# Finding the pressure at which GaBN2 (P-62m) has the desired minimum direct gap

The aim is to find the pressure at which the minimum direct gap of GaBN2 (P-62m) comes to 3.59 eV, within 0.01 eV. Calculations with HSE06@PBE in GPAW are used for this. Before these calculations, the structures were relaxed with r2SCAN+rVV10, which is not the method used here. Runs can be carried out at the following settings only: 0, 0.5, 1 and 2 GPa.

At 0 GPa, the first calculation yields 3.64 eV. Since the first run was made at an extreme setting and returned a value that was too high, the search can continue in one direction only. The next run used 1 GPa and gave 3.53 eV. A linear estimate through the two latest runs gives about 0.45 GPa. The run at the nearest setting, 0.5 GPa, yields 3.59 eV. Since this is within the tolerance, the search is closed, having taken three runs in total.